The aim was to find the biaxial strain in the (001) plane for which the density of MgGeN2 (Pna2_1) equals 4.437 g/cm³ to within 0.007 g/cm³. To this end, PBE calculations were run with VASP. Only the settings -2.25, -1.5, -0.75 and 0 % can be used for the runs.

The starting point was 0 %, for which 4.300 g/cm³ was found. So far the result is too low. It is known that stretching a crystal usually lowers its density. Accordingly, -0.75 % is chosen as the next setting, and 4.346 g/cm³ is obtained.

According to a straight line through the last two runs, the target lies at about -2.23 %. The closest setting available, -2.25 %, gave 4.442 g/cm³. This lies within the tolerance, and the search is ended.